## Search for the thickness of a film with (11-20) faces at which RbSbF6 (R-3) reaches a given minimum direct gap

At which thickness of a film with (11-20) faces does the minimum direct gap of RbSbF6 (R-3) reach 8.00 eV, within 0.02 eV? Calculations with HSEsol in VASP answer this. Geometries were relaxed with r2SCAN in a preceding step. The available settings are 3.9, 7.7, 11.6 and 15.5 Å. Runs at other settings are not possible.

At 15.5 Å, the first calculation gives 7.54 eV. The value from the first run, made at an end of the range, is too low. The settings left all lie on one side. The next run uses 7.7 Å and yields 7.73 eV. Continuing in the same direction to 3.9 Å gives 8.00 eV. With this result inside the tolerance, the search for 8.00 eV is complete.